We search for the biaxial strain in the (010) plane at which the in-plane stress of Mg2Cd2SeS3 (Cmmm) reaches 2.66 GPa within 0.30 GPa, computing each run with PET-OMAD-S in UPET 0.3.1. We restrict the calculations to the settings -2, -1, +1 and +2 %, since the setup admits no others.

Starting at -1 %, we find -1.59 GPa.

So far the value is too low. We know that more stretching needs more tensile stress. The next run therefore uses +1 % and returns 1.38 GPa.

A linear estimate from the last two runs places the target near +1.9 %. We run at +2 %, the closest setting available, and obtain 2.59 GPa.

This lies within the tolerance, and the search ends after three runs.